At which biaxial strain in the (010) plane does the density of PdPtGe (Pm) reach 13.849 g/cm³, within 0.004 g/cm³? Calculations with PET-OMAD-S in UPET answer this. Calculations can be done at -1.6, -0.8, 0, +0.8 and +1.6 % and at no other setting.

The first run, at 0 %, gives 13.889 g/cm³. It is known that stretching a crystal usually lowers its density. With the current value too high, the search continues at +0.8 %, which yields 13.875 g/cm³. A linear estimate from the last two runs puts the target at about +2.29 %. The nearest available setting, +1.6 %, gives 13.849 g/cm³. This agrees with 13.849 g/cm³ to within the tolerance, and the search is complete.